# Screening crystals that contain tin by volume per atom: a guide for beginners

Suppose we need a crystal with a volume per atom of 12.32 Å³, within 0.70 Å³, and we have 15 crystals that contain tin to choose from. The volume per atom is calculated with WC in SIESTA, one candidate at a time.

To guide the search, we use the mean atomic mass, which is already known for every candidate and is listed in the following table.

| candidate | mean atomic mass (u) |
|---|---|
| Zr2SnPb3O9 (Pm) | 71 |
| InCu7Ag2Sn2 (P3m1) | 84 |
| Si2GeSnO8 (Cmm2) | 31 |
| TaNb3Ge4Sn2Sb2 (I4mm) | 103 |
| Rb4Au7Sn2 (R-3m) | 151 |
| Zr3Sn3N8 (R-3m) | 53 |
| SiGeSn2 (Pm) | 85 |
| AuPdSnSb (P3m1) | 136 |
| MgSnO2 (R-3m) | 44 |
| SiSn (wurtzite) | 73 |
| SrZr2SnO6 (Cmmm) | 48 |
| InAu2Sn (P-6m2) | 157 |
| SnO2 (P4_2/mnm) | 50 |
| GeSn2C (Pm) | 81 |
| GeSnTe2 (P4/mmm) | 112 |

We can let earlier results guide the search. Among crystals that contain tin, those with a higher mean atomic mass have mostly also shown a larger volume per atom.

The first candidate is GeSn2C, and the calculation gives a volume per atom of 21.04 Å³.

The result is too high. Following our rule, we turn to Si2GeSnO8, which has a lower mean atomic mass of 31 u, and obtain 9.43 Å³.

A linear estimate from the last two results gives a mean atomic mass of about 43 u. The closest remaining candidate is MgSnO2, at 44 u. The result is 12.82 Å³.

This crystal therefore meets the target of 12.32 Å³ within the tolerance, and the search stops after three runs.